# Screening crystals that contain strontium for transverse speed of sound

Calculations with HSE06 in the unnamed code, carried out for one candidate at a time, are used to find which of 11 crystals that contain strontium has a transverse speed of sound of 3.639 km/s within 0.060 km/s. Values of volume per atom for the candidates, obtained in earlier calculations, are collected in the table below.

```
candidate    structure  volume per atom (Å³)
SrCuAuGe2        I-4m2                20.134
SrZnCuGe2        I-4m2                19.506
Sr2MnO3           Immm                14.711
SrYFe2O5        P4/mmm                12.390
BaSrLi2Bi2       P-3m1                31.256
SrMnWO6           P312                13.273
BaSrCa2Sb2O       Imm2                29.907
SrMnTeO6          P312                13.400
Sr2ZrPdO6        Fm-3m                12.857
BaSrO2           P-6m2                18.601
SrIrAs        P6_3/mmc                23.214
```

Earlier calculations on crystals that contain strontium indicate that volume per atom and transverse speed of sound mostly move in opposite directions: a larger volume per atom usually accompanies a lower transverse speed of sound. The candidates are chosen accordingly.

The search begins with SrZnCuGe2, whose transverse speed of sound comes out as 2.840 km/s. A result below the target calls for a crystal with a smaller volume per atom. The next candidate, SrYFe2O5 (12.390 Å³), gives 3.650 km/s. The result matches the target of 3.639 km/s within the tolerance, so this is the crystal that was looked for.